The task is to find the pressure that brings the lattice parameter a of EuTiO3 (cubic perovskite) to 3.89 Å, within 0.01 Å, with PET-OMat-S calculations in UPET. Runs could be performed at 0, 3, 6, 9 and 12 GPa and at no other settings.

A first calculation at 0 GPa gives 3.93 Å. Since pressure usually shortens the lattice parameters and the present value is too high, 3 GPa is the natural next setting. It yields 3.91 Å. By a linear estimate from the last two runs, the target lies at about 6.0 GPa. The nearest setting, 6 GPa, yields 3.89 Å. This falls within the tolerance, which concludes the search.